Among 12 crystals that contain selenium, the aim was to find one with a density of 6.3 g/cm³, within 0.1 g/cm³. Each candidate was calculated separately with PBEsol in Quantum ESPRESSO 7.5.

The known mean atomic mass of the candidates is listed in the next table.

```
candidate,mean atomic mass (u)
Pb5SeS4 (I4/mmm),124.3
Cd4Te3Se (R3m),113.9
CaY2Te2Se2 (P2/m),90.1
In6Se7 (P2_1/m),95.5
Mg2ZnHgSe2S2 (Amm2),67.1
Pb4SeS3 (I4/mmm),125.5
Zn2Cd4Se3S3 (Pm),76.1
BaSe2 (Cmcm),98.4
AuSbTeSe (R3m),131.3
Al4GaHgSe8 (F-43m),72.1
Pb4SeS3 (Cmmm),125.5
CrFeTeSe (P3m1),78.6
```

Since earlier results for crystals that contain selenium mostly paired a higher mean atomic mass with a higher density, this was used to decide which candidate to try.

First, AuSbTeSe was calculated, giving a density of 9.0 g/cm³. To bring the value down, a candidate with a lower mean atomic mass was needed. The choice was In6Se7, at 95.5 u, and its result was 6.3 g/cm³. Since this was close enough to 6.3 g/cm³, this crystal was the one looked for and the search ended after two runs.